Which biaxial strain in the (001) plane brings the density of BaTiO3 (cubic perovskite) to 5.96 g/cm³, give or take 0.01 g/cm³? The answer comes from rigid-ion Morse calculations in LAMMPS. At present, the runs are limited to -1.5, -0.75, 0, +0.75 and +1.5 %.

A first calculation at 0 % yields 6.04 g/cm³. So far the result is too high, and stretching a crystal usually lowers its density. This points to +1.5 % as the next setting. It gives 5.96 g/cm³. That result is close enough to 5.96 g/cm³, and the search stops after two runs.